Using PBEsol in VASP, we calculate the density of 12 crystals of space group R-3m that contain oxygen one at a time until one comes to 6.70 g/cm³, within 0.10 g/cm³.

We already have the mean atomic mass for all candidates. These values are listed here.

\begin{tabular}{lr}
\hline
candidate & mean atomic mass (u) \\
\hline
LaCdPO & 74.6 \\
CoCuO2 & 38.6 \\
Li3Fe3PdO8 & 28.2 \\
TiNbO4 & 34.1 \\
ScAl2CNO & 23.5 \\
Ca3Ta4SnO14 & 53.9 \\
MgGeO2 & 32.2 \\
LiCuO2 & 25.6 \\
Li4Mn3NiO8 & 23.7 \\
ScOF & 26.7 \\
TiVO4 & 27.1 \\
Zr2NO & 53.1 \\
\hline
\end{tabular}

We choose with a rule drawn from earlier results for crystals of space group R-3m that contain oxygen: a higher mean atomic mass mostly means a higher density. We start with Ca3Ta4SnO14, whose density comes out as 6.87 g/cm³. Too high. The next candidate, Zr2NO, has a lower mean atomic mass (53.1 u) and gives 7.46 g/cm³. The result for Zr2NO runs against the guide and away from the target, which shows that the mean atomic mass alone does not settle the matter. The search continues. To bring the value down, we pick CoCuO2, whose mean atomic mass of 38.6 u is lower. This yields 6.64 g/cm³. Since the result lies within the tolerance, this is the crystal sought and no further candidates need checking.